PBEsol calculations in VASP are used to find the pressure at which BaO2 (I4/mmm) has a lattice parameter a of 3.7079 Å, to within 0.0060 Å. Only the settings 0, 2.5, 5, 7.5 and 10 GPa are open for runs.

Initial setting 0 GPa gives 3.7733 Å.
The value so far is too high. Since pressure usually shortens the lattice parameters, the next setting is 2.5 GPa, which gives 3.7387 Å.
Drawing a straight line through the last two results gives about 4.7 GPa. 5 GPa is the nearest setting and yields 3.7074 Å.
That is near enough to 3.7079 Å, so the search ends after three runs.